Locating a target transverse speed of sound among crystals of three elements

This search covers 11 crystals of three elements, and the aim is a transverse speed of sound of 3.808 km/s within 0.100 km/s. Candidates are calculated one by one with PBE in VASP.

Known in advance, the mean atomic mass of the candidates is shown below.

```json
[
  {"candidate": "Si2As2O", "structure": "Cmc2_1", "mean atomic mass (u)": 44},
  {"candidate": "MgZn3Se4", "structure": "Pm-3m", "mean atomic mass (u)": 67},
  {"candidate": "MgCdTe2", "structure": "P3m1", "mean atomic mass (u)": 98},
  {"candidate": "ScGaN2", "structure": "R-3m", "mean atomic mass (u)": 36},
  {"candidate": "CaSiO3", "structure": "cubic perovskite", "mean atomic mass (u)": 23},
  {"candidate": "NiRuSi2", "structure": "P2_1", "mean atomic mass (u)": 54},
  {"candidate": "Al3As2P", "structure": "P3m1", "mean atomic mass (u)": 44},
  {"candidate": "Al2RhRu", "structure": "Heusler", "mean atomic mass (u)": 64},
  {"candidate": "MgSnO3", "structure": "cubic perovskite", "mean atomic mass (u)": 38},
  {"candidate": "BaCd2P2", "structure": "P-3m1", "mean atomic mass (u)": 85},
  {"candidate": "NbGe2Sn", "structure": "P-4m2", "mean atomic mass (u)": 89}
]
```

For crystals of three elements, earlier results point to a link: a higher mean atomic mass usually comes with a lower transverse speed of sound. The search uses this as a guide.

Starting with MgCdTe2, the calculation gives 1.644 km/s. This is too low, so a crystal with a lower mean atomic mass is next: NiRuSi2, with 54 u. It gives 3.620 km/s. Too low. Next comes Si2As2O, whose mean atomic mass is lower, at 44 u, and its result is 2.866 km/s. Against the rule of thumb, Si2As2O takes the result further from the target. The mean atomic mass alone does not decide, and the search goes on. With the result too low, CaSiO3 is chosen for its lower mean atomic mass of 23 u. It yields 6.037 km/s. The last two results, joined by a straight line, point to a mean atomic mass near 38 u. Next is MgSnO3, whose mean atomic mass of 38 u is closest, and it gives 3.772 km/s. With this result, the crystal sought has been found.